# Locating a crystal with a set Fermi velocity among crystals of three elements

Which of 9 crystals of three elements has a Fermi velocity of 3.4 ×10⁵ m/s, within 0.2 ×10⁵ m/s? Candidates are run in turn with PBEsol in Quantum ESPRESSO. Starting point: mean nearest-neighbour distance per candidate, from earlier calculations.

| candidate | structure | mean nearest-neighbour distance (Å) |
|---|---|---|
| Cd2AsCl | P-6m2 | 2.8066 |
| Ir2SiGe | Heusler | 2.6150 |
| InAgRe2 | P4/mmm | 2.7263 |
| TiVSi2 | Cmmm | 2.5023 |
| NaNiO2 | C2/m | 2.0013 |
| Hf2SiGe | Pmmm | 2.7083 |
| NaAu2Sb | Heusler | 2.9498 |
| InAgAu | R3m | 2.8591 |
| InAu2Pd | Pmmm | 2.8642 |

Earlier results for crystals of three elements show that those with a larger mean nearest-neighbour distance mostly have a higher Fermi velocity. This guides the choice of candidates.

Starting with InAgRe2, the calculated Fermi velocity is 4.1 ×10⁵ m/s. Since the result is above target, Ir2SiGe is chosen for its smaller mean nearest-neighbour distance of 2.6150 Å. It gives 3.5 ×10⁵ m/s. The search ends here with this crystal. Total: two runs.